Which of 10 crystals with the zinc-blende structure has a band gap of 2.24 eV, within 0.08 eV? The band gap is calculated for one candidate at a time, with HSE06+SOC in the unnamed code. Relaxation of the crystal structures had been carried out with PBE in advance.

Below, the mean atomic mass, already known for every candidate, is listed.

| candidate | mean atomic mass (u) |
|---|---|
| AlN | 20.49 |
| SiGe | 50.36 |
| AlSb | 74.37 |
| AlP | 28.98 |
| ZnSe | 72.18 |
| TiGe | 60.25 |
| ZnO | 40.69 |
| ZnS | 48.72 |
| AlAs | 50.95 |
| ZnTe | 96.49 |

The choice was guided by earlier results for crystals with the zinc-blende structure, in which the band gap is mostly smaller where the mean atomic mass is higher.

TiGe is calculated first. A band gap of 0.62 eV is obtained.

The last value lies below the target. Moving to a lower mean atomic mass, AlP (28.98 u) is calculated, and 2.29 eV is obtained.

The target of 2.24 eV is matched within the tolerance by this crystal, and the search was closed after two runs.